# Screening crystals of space group Pnma that contain oxygen for a target net spin moment per atom

This search goes through 12 crystals of space group Pnma that contain oxygen one at a time, calculating the net spin moment per atom with PBE in the unnamed plane-wave code, until one reaches 1.38 μB within 0.05 μB.

The volume per atom of each candidate is known from earlier calculations:

\begin{tabular}{lr}
\hline
candidate & volume per atom (Å³) \\
\hline
YNiO3 & 10.8 \\
GdLuO3 & 14.1 \\
LiFeAsO4 & 11.5 \\
YVO3 & 11.3 \\
NaMnAsO4 & 13.2 \\
LiMnAsO4 & 12.0 \\
GdScO3 & 12.8 \\
SrRuO3 & 12.4 \\
FeHO2 & 8.8 \\
YTiO3 & 11.7 \\
LaCrO3 & 12.0 \\
NaFeAsO4 & 12.7 \\
\hline
\end{tabular}

Earlier results for crystals of space group Pnma that contain oxygen show that those with a larger volume per atom mostly have a larger net spin moment per atom, which guides the choice here.

1. Starting with YVO3: 0.40 μB.
2. Since that is too low, GdLuO3 is run next for its larger volume per atom (14.1 Å³). It gives 1.40 μB.

That is the one. Two runs in all.